Take 11 crystals of four elements. We're looking for a maximum zone-centre phonon frequency without LO shift of 355.54 cm⁻¹, to within 20.00 cm⁻¹. We compute one candidate at a time, with rev-vdW-DF2 in Quantum ESPRESSO.

First, the mean atomic mass. We already have it for all of them:

<table>
<tr><th>candidate</th><th>structure</th><th>mean atomic mass (u)</th></tr>
<tr><td>AlSnPS</td><td>P3m1</td><td>52.2</td></tr>
<tr><td>HfPtSe2S2</td><td>Cm</td><td>99.3</td></tr>
<tr><td>PtSnSe2S2</td><td>Cm</td><td>89.3</td></tr>
<tr><td>WMoSe2S2</td><td>P-6m2</td><td>83.6</td></tr>
<tr><td>TiWTe3Se</td><td>P3m1</td><td>115.6</td></tr>
<tr><td>PtSiSnC</td><td>R3m</td><td>88.5</td></tr>
<tr><td>GaBAsP</td><td>R3m</td><td>46.6</td></tr>
<tr><td>MoSnSe2S2</td><td>P-6m2</td><td>72.8</td></tr>
<tr><td>InBAsN</td><td>Amm2</td><td>53.6</td></tr>
<tr><td>TiPtSe2S2</td><td>Cm</td><td>77.5</td></tr>
<tr><td>WMoTe3Se</td><td>P3m1</td><td>123.6</td></tr>
</table>

Earlier results on crystals of four elements tell us something. Mean atomic masses and maximum zone-centre phonon frequencies without LO shift mostly move in opposite directions there. A higher mean atomic mass points to a lower maximum zone-centre phonon frequency without LO shift. That guides the search.

First candidate: GaBAsP. Result: 700.66 cm⁻¹.

Too high. So next we want a higher mean atomic mass. That's MoSnSe2S2, at 72.8 u. It gives 352.78 cm⁻¹.

That is close enough to 355.54 cm⁻¹. We are done after two runs.